# Finding the pressure that gives Ti2MoN3 (Immm) a target lattice parameter b

I searched for the pressure at which the lattice parameter b of Ti2MoN3 (Immm) comes to 4.248 Å, with a tolerance of 0.003 Å, running PET-OMat-S in UPET. For this I'm restricted to runs at 0, 3, 6 and 12 GPa.

My first run was at 12 GPa, which gives 4.207 Å. At this point the value is too low. Since pressure usually shortens the lattice parameters, I moved to 6 GPa, which gave 4.233 Å. Linearly, the last two runs point to about 2.5 GPa. I used 3 GPa, the nearest available setting, which comes out at 4.247 Å. This is close enough to 4.248 Å, so no further runs were needed.